Finding a crystal with a given density among crystals of two elements

There are 11 crystals of two elements to choose from. The aim is a density of 13.64 g/cm³, within 0.50 g/cm³. Candidates are calculated one after the other with PBE+D4 in VASP.

Before the search, the mean atomic mass is known for all candidates. Here are the values.

| candidate | mean atomic mass (u) |
|---|---|
| ZnO (P4_2/mnm) | 40.69 |
| Ta2N (CdI2 type) | 125.30 |
| TaS (WC type) | 106.50 |
| ZnAu (CsCl type) | 131.18 |
| AlP (zinc blende) | 28.98 |
| Ta4O (P4/mmm) | 147.96 |
| FeO (rock salt) | 35.92 |
| AlN (wurtzite) | 20.49 |
| NaI (rock salt) | 74.95 |
| CdSe (wurtzite) | 95.69 |
| In2O3 (R-3c) | 55.53 |

Among crystals of two elements, a higher mean atomic mass mostly goes with a higher density. Earlier results show this. We use it to choose the next candidate. The first candidate is In2O3. Its density comes out at 7.10 g/cm³. The value is too low. We therefore choose a crystal with a higher mean atomic mass. That crystal is TaS, with 106.50 u. It gives 11.63 g/cm³. By a straight line through the last two results, the target lies near a mean atomic mass of 129.12 u. We take ZnAu, whose mean atomic mass of 131.18 u is closest among those left. It gives 13.98 g/cm³. This crystal meets the target within the tolerance. No further candidates are needed.